## Finding the biaxial strain in the (0001) plane at which SiC (P3m1) reaches a target density

Question: at which biaxial strain in the (0001) plane does the density of SiC (P3m1) reach 3.15 g/cm³, within 0.01 g/cm³? Calculations with MEAM in LAMMPS answer it. Runs are possible only at 0, +1.2, +2.4 and +3.6 %.

Starting at 0 %, the calculation returns 3.22 g/cm³. Because stretching a crystal usually lowers its density, a value that is too high calls for a step toward +2.4 %. That run yields 3.08 g/cm³. A straight line through the last two runs reaches the target near +1.2 %. The nearest available setting is +1.2 %, which gives 3.15 g/cm³. With this result inside the tolerance, the search ends. It takes three runs in all.